Target for ZnCu2GeTe4 (I-4): volume per atom of 27.58 Å³, tolerance 0.04 Å³. The setting varied is biaxial strain in the (001) plane. Calculations use r2SCAN in the unnamed plane-wave code. Only -1.6, -0.8, 0, +0.8 and +1.6 % are open for calculation.

First run at 0 % gives 27.18 Å³.

As stretching a crystal usually gives it more volume, a value that is too low calls for a step toward +1.6 %. That run gives 27.56 Å³. 27.56 Å³ at +1.6 % is within tolerance. Search closed after two runs.